**Finding the biaxial strain in the (100) plane that gives SiO2 (rutile) a target in-plane stress**

Calculations with SevenNet-l3i5 in SevenNet are used to find at which biaxial strain in the (100) plane the in-plane stress of SiO2 (rutile) comes to −5.726 GPa, within 1.000 GPa. Calculations can be done at -2, -1, +1 and +2 % only.

A first calculation at −2 % yields −10.706 GPa. The current result is too low. It is known that more stretching needs more tensile stress. This points to −1 %, which gives −5.336 GPa. The result meets the target of −5.726 GPa within the tolerance. The search ends after two runs. By interpolation, a value of exactly −5.726 GPa corresponds to about −1.07 %.